Target: ionisation energy of 6.528 eV, tolerance 0.100 eV. Candidates: 11 films that contain beryllium. Method: HSE06@PBE. Program: GPAW 26.7.0. Calculations are made one candidate at a time. Atomic positions and cell parameters were taken from a preceding PBE relaxation. For each candidate, the band gap from earlier calculations is as follows.

<table>
<tr><th>candidate</th><th>crystal structure</th><th>film</th><th>band gap (eV)</th></tr>
<tr><td>BeTe(11-20)</td><td>wurtzite</td><td>14.0 Å</td><td>2.8</td></tr>
<tr><td>LiBeAs(100)</td><td>P4/nmm</td><td>11.3 Å</td><td>1.8</td></tr>
<tr><td>BeCdHgTe3(11-20)</td><td>P3m1</td><td>8.9 Å</td><td>1.9</td></tr>
<tr><td>MgBeO2(11-20)</td><td>P3m1</td><td>4.5 Å</td><td>4.9</td></tr>
<tr><td>ZnBe3O4(010)</td><td>Amm2</td><td>17.0 Å</td><td>4.2</td></tr>
<tr><td>CaBe2CS(11-20)</td><td>P3m1</td><td>3.4 Å</td><td>1.8</td></tr>
<tr><td>ZnBeO2(11-20)</td><td>P3m1</td><td>4.5 Å</td><td>4.4</td></tr>
<tr><td>LiBeP(100)</td><td>P4/nmm</td><td>5.4 Å</td><td>1.5</td></tr>
<tr><td>ZnBeSe2(11-20)</td><td>P3m1</td><td>7.7 Å</td><td>3.6</td></tr>
<tr><td>BeCd2Se2S(010)</td><td>Imm2</td><td>18.4 Å</td><td>2.0</td></tr>
<tr><td>MgBe2Pb2S5(100)</td><td>C2/m</td><td>6.4 Å</td><td>1.3</td></tr>
</table>

For films that contain beryllium, earlier results indicate that band gap and ionisation energy mostly rise together: a larger band gap goes with a higher ionisation energy. This relation is used to select candidates.

The search begins with BeTe(11-20), which gives 5.653 eV.

Below target. Selecting a larger band gap: ZnBeSe2(11-20), band gap 3.6 eV, result 6.562 eV.

The search is complete: the crystal sought has been identified after two runs.